**Finding a crystal with a set maximum gap near the Fermi level among phosphorus-doped crystals that contain nitrogen**

Which of 13 phosphorus-doped crystals that contain nitrogen has a maximum gap near the Fermi level of 1.70 eV, within 0.10 eV? Candidates are calculated one at a time, using PBE in VASP 6.6.1.

Earlier calculations give the change in volume per atom of each candidate:

| candidate | crystal structure | defect | change in volume (%) |
|---|---|---|---|
| NiN2O6 | Pa-3 | P-doped, cell of 36 atoms | 3.6 |
| AlGa4InN6 | P3m1 | P-doped, cell of 48 atoms | 2.8 |
| AlN | wurtzite | P-doped, cell of 36 atoms | 4.1 |
| GaInN2 | P3m1 | P-doped, cell of 36 atoms | 3.4 |
| GaN | zinc blende | P-doped, cell of 32 atoms | 4.0 |
| Ta3Al3N8 | R-3m | P-doped, cell of 28 atoms | 4.0 |
| Ga5InN6 | R3 | P-doped, cell of 24 atoms | 5.1 |
| Na2LiC3N3O3 | Cm | P-doped, cell of 36 atoms | 5.3 |
| Al2GaN3 | Cm | P-doped, cell of 36 atoms | 4.1 |
| Al2Ga3InN6 | Cm | P-doped, cell of 24 atoms | 5.3 |
| BN | wurtzite | P-doped, cell of 36 atoms | 5.1 |
| InAlN2 | Cm | P-doped, cell of 36 atoms | 3.3 |
| GaAlN2 | P-4m2 | P-doped, cell of 32 atoms | 4.3 |

Among phosphorus-doped crystals that contain nitrogen, a larger change in volume per atom mostly goes with a larger maximum gap near the Fermi level. Earlier results show this. The choice of candidate follows it.

P-doped GaN is calculated first. It gives 1.15 eV. This undershoots. The search turns to P-doped GaAlN2, whose change in volume per atom is larger at 4.3 %. The result is 1.76 eV. This crystal meets the target of 1.70 eV. The search stops.